## Determination of the thickness of a film with (11-20) faces at which MgZn2CdS4 (P3m1) attains a specified band gap

For MgZn2CdS4 (P3m1), the thickness of a film with (11-20) faces is to be found at which the band gap equals 3.35 eV within 0.03 eV. Runs are made with HSE06@PBE in GPAW. The geometries used here had been relaxed with PBEsol. The available settings are restricted to 3.9, 5.9, 7.8 and 9.8 Å.

The initial run is carried out at 3.9 Å and gives 3.99 eV.

The first run was made at an extreme of the available settings, and the value obtained was too high. Only the settings on one side therefore remain, and 7.8 Å is taken next. It gives 3.52 eV.

The change was in the right direction but too small. A run further on, at 9.8 Å, gives 3.36 eV.

The target of 3.35 eV is thus reached within the tolerance, and the search ends here.

The calculations referred to above are collected in the table that follows, listed in sequence.

| thickness (Å) | band gap (eV) |
|---|---|
| 3.9 | 3.99 |
| 7.8 | 3.52 |
| 9.8 | 3.36 |